# Finding a suitable density of states near the Fermi level among films with (001) faces that contain carbon

We ask which of 14 films with (001) faces that contain carbon has a density of states near the Fermi level of 0.16 states/eV per atom, within 0.02 states/eV per atom. The density of states near the Fermi level is calculated with PBEsol in GPAW, one candidate at a time.

For each candidate, the table below lists the mean nearest-neighbour distance obtained in earlier calculations.

| candidate | crystal structure | film | mean nearest-neighbour distance (Å) |
|---|---|---|---|
| ZrHfC2(001) | – | 9 Å, Hf at the surface | 2.2731 |
| LaC2(001) | I4/mmm | 9.8 Å | 1.7078 |
| Mo2C(001) | Pbcn | 5.2 Å | 2.0545 |
| ZrTa2C3(001) | I4/mmm | 6.8 Å | 2.1868 |
| NbC(001) | rock salt | 13.3 Å | 2.1663 |
| TaNb2C3(001) | I4/mmm | 20.0 Å | 2.1800 |
| Hf2TaC3(001) | Immm | 14.5 Å | 2.2172 |
| TaC(001) | rock salt | 6.7 Å | 2.1522 |
| WC(001) | Cmcm | 5.9 Å | 2.0122 |
| NbCrC2(001) | – | 9 Å, Cr at the surface | 2.0428 |
| Ti2C(001) | Fd-3m | 8.5 Å | 2.0713 |
| Zn2C(001) | P4_2/mnm | 6.6 Å | 1.9419 |
| VC(001) | rock salt | 16.5 Å | 2.0225 |
| HfC(001) | rock salt | 11.6 Å | 2.2652 |

The choice of candidates is guided by earlier results for films with (001) faces that contain carbon, in which a larger mean nearest-neighbour distance usually came with a lower density of states near the Fermi level. A first calculation on Mo2C(001) yields 0.70 states/eV per atom. This is too high, so a crystal with a larger mean nearest-neighbour distance is chosen next: ZrHfC2(001), with a mean nearest-neighbour distance of 2.2731 Å. It gives 0.16 states/eV per atom. This crystal is therefore the one being looked for, and the search stops.